Strain along [100] under uniaxial stress as a control parameter for the density of LaYSc2O6 (Cm)

Calculations at the PET-OMAD-S level with UPET were used to find the strain along [100] under uniaxial stress for which the density of LaYSc2O6 (Cm) equals 5.186 g/cm³ to within 0.004 g/cm³. No runs are possible at settings other than 0, +0.75, +1.5 and +2.25 %.

The first calculation, performed at 0 %, yielded 5.268 g/cm³. The value obtained so far was too high. Since stretching a crystal usually lowers its density, the search moved to +1.5 %, which gave 5.215 g/cm³. A linear estimate based on the last two results places the target near +2.32 %. The closest available setting is +2.25 %, at which 5.186 g/cm³ was obtained. The target of 5.186 g/cm³ is thus met within the tolerance, and the search was concluded after three runs.

The table below gives all of the preceding runs, arranged in the order of their execution.

| strain (%) | density (g/cm³) |
|---|---|
| 0 | 5.268 |
| 1.5 | 5.215 |
| 2.25 | 5.186 |